### A wanted volume per atom for ReW3 (P2/m): finding the right biaxial strain in the (001) plane

A value of the biaxial strain in the (001) plane is looked for at which the volume per atom of ReW3 (P2/m) lies within 0.03 Å³ of 15.43 Å³. The calculations are done in UPET 0.3.1 with PET-MAD-S 1.6. Calculations can be run only at the following settings: -1, 0, +1 and +2 %.

A value of 15.61 Å³ is found in the first run, which is made at 0 %.

A value that is too high has been obtained. As stretching a crystal usually gives it more volume, the next run is made at -1 %. This run yields 15.43 Å³. The difference from the target, 15.43 Å³, is now within the tolerance, so the search can be ended.